The task is to find, among 16 crystals that contain selenium, a crystal whose density is 6.38 g/cm³, with a tolerance of 0.10 g/cm³. Each candidate is calculated in turn using PET-MAD-S 1.6 in UPET 0.3.1. As a guide, the table below shows the mean atomic mass of each candidate, known beforehand.

| candidate | structure | mean atomic mass (u) |
|---|---|---|
| ZnSe | P4_2/mnm | 72 |
| Li2GeSe2S | Cc | 46 |
| NbTl3Se4 | I-43m | 128 |
| TaVSe5 | Pm | 90 |
| Sr2CdSe2F2 | P-4m2 | 69 |
| BiSbTe2Se | Imm2 | 133 |
| Cu6TeSeS4 | P3m1 | 60 |
| CuAgHgSnSe4 | I-4 | 101 |
| Na2Ga2Te3Se | Fmm2 | 81 |
| Mg4Te2SeS | Pm | 58 |
| RuTeSe | Pmn2_1 | 103 |
| AlTlSe2 | I4/mcm | 97 |
| Cs2TiAg2Se4 | P4_2/mcm | 94 |
| MgZn3Hg2Se6 | P1 | 91 |
| Li2InSbSe4 | I-4m2 | 71 |
| Na3VSe4 | I-43m | 54 |

The choice is guided by earlier results for crystals that contain selenium, in which those with a higher mean atomic mass mostly have a higher density as well. First, Na2Ga2Te3Se is calculated, giving 4.87 g/cm³. The result is below the target. We therefore move to a higher mean atomic mass and take RuTeSe (103 u), which gives 8.20 g/cm³. Assuming a straight line through the last two results gives an estimated mean atomic mass of 91 u. Of the candidates still open, MgZn3Hg2Se6, with 91 u, is closest. It gives 5.96 g/cm³. From the last two results, a straight line suggests a mean atomic mass of about 93 u. The remaining candidate closest to this is Cs2TiAg2Se4 (94 u), giving 5.10 g/cm³. With Cs2TiAg2Se4 the value moved in the wrong direction, which shows that mean atomic mass does not decide everything. The search continues. Since the value falls short of the target, the next candidate should have a higher mean atomic mass. This is CuAgHgSnSe4, at 101 u, which yields 6.34 g/cm³. That matches the target, 6.38 g/cm³, and the search ends here.